For Si5Ge4C (Imm2), the biaxial strain in the (001) plane is varied until the volume per atom reaches 18.89 Å³, within 0.02 Å³. Each value comes from PBEsol in GPAW 26.7.0. Runs are restricted to 0, +0.5, +1 and +1.5 %, and no other settings can be requested.

The first run, at 0 %, gives 18.66 Å³. The current result is too low, and stretching a crystal usually gives it more volume. The search therefore moves to +1 % and obtains 18.88 Å³. This meets the target of 18.89 Å³ within tolerance, and the search ends after two runs in total.